CoNiSi4 (P4/mmm): steering its mean nearest-neighbour distance with the biaxial strain in the (001) plane

Calculations with CHGNet 0.3.0 in the chgnet package are used to find the biaxial strain in the (001) plane at which the mean nearest-neighbour distance of CoNiSi4 (P4/mmm) comes to 2.3119 Å, within 0.0004 Å. The available runs cover -3, -1.5, 0, +1.5 and +3 % and nothing in between.

Starting from +3 %, the calculation gives 2.3284 Å.

The value so far is too high. Since stretching a crystal usually moves its atoms apart, the next setting to try is +1.5 %, which gives 2.3213 Å.

Treating the change between the last two runs as linear, we expect the target near −0.5 %. The run at 0 %, the nearest available, gives 2.3206 Å.

The last step was in the right direction but too small. Pushing on to −3 % gives 2.3106 Å.

The results at −3 % and 0 % bracket the target. A run at −1.5 %, between them, yields 2.3117 Å.

This result falls inside the tolerance, and the search stops here.

To hit 2.3119 Å exactly, interpolation between the runs suggests a setting of about −1.47 %.

For reference, the runs appear below in the sequence in which they were made.

| strain (%) | mean nearest-neighbour distance (Å) |
|---|---|
| 3 | 2.3284 |
| 1.5 | 2.3213 |
| 0 | 2.3206 |
| −3 | 2.3106 |
| −1.5 | 2.3117 |